Goal: among 11 crystals that contain indium, one with a mean nearest-neighbour distance of 2.5869 Å, within 0.0300 Å. I run PBE in VASP on the candidates one after the other.

The mean atomic mass is already known for every candidate and is listed below.

\begin{tabular}{lr}
\hline
candidate & mean atomic mass (u) \\
\hline
GaIn2Sb3 (C222) & 110.77 \\
Al2Ga2InN5 (Cm) & 37.83 \\
AlIn4As2P3 (Cm) & 72.90 \\
LiInCdNi (F-43m) & 73.22 \\
Ga2InSb3 (Imm2) & 103.26 \\
In3Cu5 (P-6m2) & 82.77 \\
Sr2GaIn2Pb (P3m1) & 113.63 \\
MnAlInNi (P4mm) & 63.86 \\
In5Cu2 (I4/mmm) & 100.17 \\
NaInO (P4/mmm) & 51.27 \\
In2S (Pn-3m) & 87.23 \\
\hline
\end{tabular}

Earlier results for crystals that contain indium show that those with a higher mean atomic mass mostly have a larger mean nearest-neighbour distance. I use this to choose the next candidate. Candidate 1 is GaIn2Sb3. Result: 2.7679 Å. That is too high, so next is a crystal with a lower mean atomic mass: In5Cu2, at 100.17 u. It gives 2.9727 Å. I expected In5Cu2 to come closer, but it moved away. The mean atomic mass does not tell the whole story. To bring the value down I chose LiInCdNi, whose mean atomic mass of 73.22 u is lower. Its result is 2.7699 Å. By a straight line through the last two points, the target lies at a mean atomic mass of about 48.90 u. Of the candidates left, NaInO is closest with 51.27 u. It gives 2.3081 Å. A straight line through the last two results puts the target at a mean atomic mass of about 64.52 u. Among those left, MnAlInNi comes nearest (63.86 u), and it gives 2.5891 Å. This is within tolerance, so the search ends here after five runs.